Using VASP with r2SCAN, we calculate the Grüneisen parameter of one candidate at a time until one of the 10 crystals of space group Cmmm comes within 0.1 of 2.3.

For each candidate, the shear modulus is known from previous calculations. We list these values first.

```
candidate  shear modulus (GPa)
Al3Pt5                      82
Si3GeO8                    204
TaMo                        79
Si2SnPbO8                  117
NbAl                        74
TiSi3O8                    186
AlMo                        90
Al3Pd5                      69
HfSi2SnO8                  143
VMo                         71
```

The search is guided by a trend seen in earlier results for crystals of space group Cmmm, where a higher shear modulus mostly goes with a smaller Grüneisen parameter.

The first candidate is AlMo, and its Grüneisen parameter comes out as 1.7.

Too low. We therefore choose Al3Pd5, with a lower shear modulus of 69 GPa, and obtain 2.3.

That is within the tolerance, so this crystal is the one we wanted.